### Finding the pressure at which MgCdS2 (P3m1) reaches a wanted lattice parameter c

Using Quantum ESPRESSO with LDA, we search for the pressure at which the lattice parameter c of MgCdS2 (P3m1) equals 6.280 Å, allowing 0.010 Å. Runs can be performed at 0, 2, 4 and 8 GPa, but not at any intermediate setting.

Our first run is at 2 GPa and gives 6.445 Å. The value we have is too high, and pressure usually shortens the lattice parameters. This places the next run at 8 GPa, which returns 6.280 Å. The result falls within the tolerance, and no further runs are needed.